**Value of biaxial strain in the (001) plane giving a required volume per atom for WMoSi4 (C2/m)**

For WMoSi4 (C2/m), the biaxial strain in the (001) plane is varied until the volume per atom is 12.94 Å³ within 0.04 Å³. All runs use PET-OMAD-S in UPET 0.3.1. The settings open to calculation are -2, -1, 0, +1 and +2 %, and no others.

The search starts at 0 %, with a result of 13.33 Å³. The current value is too high. It is known that stretching a crystal usually gives it more volume. The next setting is therefore -1 %, giving 13.13 Å³.

A straight line through the last two runs reaches the target at about -2.0 %. The nearest available setting, -2 %, gives 12.94 Å³. This is within the tolerance. The search is complete after three runs.